The search described below seeks the biaxial strain in the (100) plane at which ScNbPb2O6 (Amm2) has a band gap of 2.857 eV, within 0.010 eV, with every run done with PBE in VASP. Runs are available at -4.5, -3, -1.5 and 0 % and at no other settings, which means the setting in question can only be one of these.

The search begins at −3 %, where the result is 2.739 eV.

This is too low, and since one run alone does not show which way to go, a second run is made at 0 %, giving 2.857 eV.

This lies within the tolerance, so the search ends here after two runs.